The aim is to identify which of 12 crystals of space group P-3m1 has a net spin moment per atom of 0.412 μB, within 0.040 μB. The net spin moment per atom is calculated for one candidate at a time with PBEsol in VASP. For each candidate, the mean nearest-neighbour distance has been obtained in earlier calculations. These values are listed here.

```
candidate    mean nearest-neighbour distance (Å)
CrFeAs2                                    2.408
Nd2TeS2                                    2.836
Mn3Ga2Co6Ge                                2.425
Cr4Sn2CN                                   2.181
NbMnP2                                     2.361
CrFeSb2                                    2.590
KEuAu2As2                                  2.801
KPrH2                                      2.542
LaSc2TiO6                                  2.082
Mg2CuO3                                    2.096
CrFeBi2                                    2.723
MnCrTe2                                    2.761
```

In earlier results for crystals of space group P-3m1, the mean nearest-neighbour distance and the net spin moment per atom mostly rise together: a larger mean nearest-neighbour distance goes with a larger net spin moment per atom. This trend is used in selecting the next candidate.

1. Starting with CrFeAs2, a value of 0.617 μB was obtained.
2. As the last result is too high, NbMnP2, with a smaller mean nearest-neighbour distance (2.361 Å), was calculated next and gave 0.427 μB.

This crystal reproduces 0.412 μB within the tolerance and is therefore the one that was looked for.